## Screening barium vacancies in crystals that contain oxygen for a target defect formation energy

Task: find which of 12 barium vacancies in crystals that contain oxygen has a defect formation energy of 8.56 eV, within 0.20 eV. The defect formation energy is calculated for one candidate at a time, with PBEsol in the unnamed code.

From earlier calculations, the maximum shift of a host atom of every candidate is known. It is listed below.

| candidate | crystal structure | defect | max. shift of a host atom (Å) |
|---|---|---|---|
| Ba3ZrHf2O9 | P4/mmm | Ba vacancy (site 1 of 2), cell of 29 atoms | 0.111 |
| BaInBO3F2 | P-62c | Ba vacancy, cell of 47 atoms | 0.247 |
| Ba3MgTaNbO9 | P3m1 | Ba vacancy (site 1 of 3), cell of 29 atoms | 0.092 |
| BaTiO3 | P4mm | Ba vacancy, cell of 29 atoms | 0.096 |
| Ba2TiNbO6 | P4/mmm | Ba vacancy, cell of 29 atoms | 0.145 |
| Ba2NbFeO6 | P4/mmm | Ba vacancy, cell of 29 atoms | 0.278 |
| Ba2SiO4 | Pnma | Ba vacancy (20-fold site), cell of 27 atoms | 0.245 |
| Ba3ZrSn2O9 | P-3m1 | Ba vacancy (site 2 of 2), cell of 44 atoms | 0.147 |
| Ba6NO3F2 | C2/m | Ba vacancy (site 2 of 2), cell of 35 atoms | 0.403 |
| Ba3In2SeO5 | P4/mmm | Ba vacancy (12-fold site), cell of 32 atoms | 0.373 |
| Ba2CuO2F | R-3m | Ba vacancy, cell of 41 atoms | 0.375 |
| Ba2ScPbO6 | Fm-3m | Ba vacancy, cell of 29 atoms | 0.165 |

Guide for the choice: among barium vacancies in crystals that contain oxygen, a larger maximum shift of a host atom has mostly come with a lower defect formation energy in earlier results.

Start: the Ba vacancy in Ba2NbFeO6, with a defect formation energy of 6.44 eV.

The value falls short. A crystal with a smaller maximum shift of a host atom should help. The Ba vacancy in Ba2ScPbO6, at 0.165 Å, gives 9.46 eV.

The result is above target. We move to a larger maximum shift of a host atom and pick the Ba vacancy in Ba2SiO4 (0.245 Å). Result: 8.66 eV.

This is the crystal in question, and the search is done.